To find a crystal with an ionisation energy of 7.53 eV, within 0.07 eV, among 14 sheets that contain chlorine, we calculate the ionisation energy of the candidates one by one, with rev-vdW-DF2 in VASP.

Earlier calculations give the band gap of each candidate, as listed below.

| candidate | form | band gap (eV) |
|---|---|---|
| PbCl2 | parallel, Cl over Cl | 3.0 |
| MgCl2 | 4 layers | 5.5 |
| CoIrCl6 | 2 layers | 0.9 |
| WCl2O2 | 2 layers | 1.9 |
| CdSnCl4 | single layer | 3.0 |
| Ag2ReCl6 | single layer | 0.7 |
| AlClO | 2 layers | 5.7 |
| CdCoCl4 | 2 layers | 0.4 |
| MnCdCl4 | 2 layers | 1.8 |
| MnSnCl6 | single layer | 1.2 |
| AgBiCl2O | single layer | 0.9 |
| MnNi2Cl6 | single layer | 0.5 |
| Ni2BrCl3 | single layer | 0.7 |
| ScFeCl6 | 2 layers | 0.6 |

Earlier results for sheets that contain chlorine show that those with a larger band gap mostly have a higher ionisation energy, and this guides the choice.

The search begins with CoIrCl6, whose ionisation energy turns out to be 6.43 eV. Too low. The next candidate, PbCl2, has a larger band gap of 3.0 eV and gives 7.54 eV. With this crystal the target of 7.53 eV is met, and the search ends after two runs.